### Dependence of the electron affinity of CdI2 (single layer) on biaxial strain in its plane

For CdI2 (single layer), the biaxial strain in its plane is sought at which the electron affinity equals 4.032 eV, with a tolerance of 0.004 eV. The values are obtained from calculations with LDA in PySCF 2.15.1. The atomic positions and cell shapes were taken from earlier relaxations carried out with PBEsol. Calculations can be performed only at the following settings: -0.8, 0, +0.8 and +1.6 %.

The first run, at 0 %, gives 4.060 eV. As the value is too high and the direction of change is not yet known, a second run at +0.8 % is performed, with a result of 4.088 eV.

A linear estimate based on the last two results places the target near -0.80 %. The run is therefore made at -0.8 %, the closest available setting, and yields 4.033 eV. This agrees with the target within the tolerance, so no further calculation is required.